Objective: identify which of 12 crystals of four elements has a transverse speed of sound of 2.25 km/s, within 0.10 km/s. The transverse speed of sound is calculated for one candidate at a time with HSE06 in VASP 6.6.1. Earlier calculations give the following values of mean nearest-neighbour distance for the candidates.

| candidate | mean nearest-neighbour distance (Å) |
|---|---|
| SrMg2AsP (P3m1) | 2.7346 |
| Li2Mg2BiAs (P-4m2) | 2.7534 |
| GaBiSO6 (P312) | 1.7769 |
| AlCdPS (R3m) | 2.3709 |
| Cd2Si2SbAs3 (C2) | 2.4599 |
| Ca2NbAlO6 (Fm-3m) | 2.0502 |
| AlGa2Ag3S6 (P31m) | 2.4206 |
| AlCd2AgSe4 (I-42m) | 2.4983 |
| Mg2AlGa3O8 (R-3m) | 1.9483 |
| AlCd2AgTe4 (I-42m) | 2.7075 |
| Ba2ZrTiO6 (P4mm) | 2.1349 |
| Cd2Si2Sb3As (C2) | 2.5310 |

For crystals of four elements, earlier results indicate that mean nearest-neighbour distance and transverse speed of sound mostly move in opposite directions: a larger mean nearest-neighbour distance goes with a lower transverse speed of sound. This relation is used to select candidates.

1. The search begins with Ba2ZrTiO6, which gives 3.98 km/s.
2. Since the value exceeds the target, the search moves to a larger mean nearest-neighbour distance. AlCd2AgTe4, at 2.7075 Å, gives 1.71 km/s.
3. The two most recent results, on a straight line, reach the target at a mean nearest-neighbour distance of approximately 2.5713 Å. Calculated next: Cd2Si2Sb3As (2.5310 Å), with 2.34 km/s.

This is the crystal that was looked for. No further candidates are examined.